For MnSe (I-4m2), we search for the biaxial strain in the (110) plane that gives a volume per atom of 21.602 Å³ within 0.020 Å³. The calculations use LDA in GPAW. Calculations are possible at -2, -1, 0, +1 and +2 % and at no intermediate or further settings.

We start at -1 % and obtain 21.392 Å³.

So far the result is too low, and stretching a crystal usually gives it more volume. The search therefore continues with +1 % and obtains 21.591 Å³.

This lies within the tolerance of the target, so the search ends.